### Which of the crystals of four elements comes closest to a target bulk modulus

To find a crystal among 11 crystals of four elements with a bulk modulus of 42.8 GPa (within 5.0 GPa), I calculated candidates one at a time using SevenNet-0+D3(BJ) in SevenNet 0.13.0. Earlier calculations give the formation energy of every candidate, listed below.

| candidate | structure | formation energy (eV/atom) |
|---|---|---|
| Ga3InTe2Se2 | P3m1 | -0.41 |
| AlGaIn2O6 | R-3 | -2.02 |
| Zn2Cd2SeS3 | R3m | -0.70 |
| Sc2AsPO8 | I-4m2 | -2.67 |
| Sc2ZnSiO6 | P2_1/c | -2.92 |
| InCdAsTe | R3m | -0.23 |
| AlGa3B2P6 | Pm | -0.28 |
| ScGaIn2O6 | R-3 | -2.20 |
| La2YCu3O6 | C2/m | -2.35 |
| Lu2AlGaO6 | Cm | -3.02 |
| MgIn4CdO8 | F-43m | -1.75 |

Earlier results for crystals of four elements show that those with a higher formation energy mostly have a lower bulk modulus, which helps guide the choice.

First up is AlGaIn2O6, which gives 149.8 GPa.

To bring the value down, AlGa3B2P6 is next, as its formation energy is higher (-0.28 eV/atom). The result is 94.4 GPa.

Too high. Moving to a higher formation energy, the next candidate is InCdAsTe at -0.23 eV/atom, giving 42.1 GPa.

With that, the search is over, since this crystal meets the target within tolerance.